For Mn2Ni5Pt (P4/mmm), we search for the share of Ni replaced by Cu that yields a distance to the site's neighbours of 2.5485 Å within 0.0003 Å, running CHGNet 0.3.0 calculations in the chgnet package. We restrict the runs to 0, 5, 10 and 20 %, and no intermediate settings are computed.

A first run at 5 % returns 2.5478 Å. The first value is too low, but the way up is not yet clear. A run at 0 % gives 2.5301 Å.

The last step goes the wrong way, so the next run lies on the other side, at 10 %, and gives 2.5486 Å. This value, 2.5486 Å at 10 %, meets the target, and the search stops. An interpolation between the runs locates exactly 2.5485 Å near 9.38 %.